**The biaxial strain in the (0001) plane that gives TaMoS4 (P-6m2) a chosen strain normal to the plane**

Here, PBE+D3(BJ) calculations in the unnamed code locate the biaxial strain in the (0001) plane that gives TaMoS4 (P-6m2) a strain normal to the plane of 0.25 % to within 0.03 %. Runs are possible at -1, -0.5, +0.5 and +1 % only.

The search begins at +0.5 %, which yields -0.12 %. The current value is too low. It is known that a crystal that is stretched in a plane usually gets thinner across it. This points the search to -0.5 %, and the run there gives 0.12 %. By a linear estimate from the last two runs, the target lies at about -1.04 %. At the nearest setting, -1 %, the result is 0.26 %. This result is close enough to 0.25 %, and the search ends after three runs.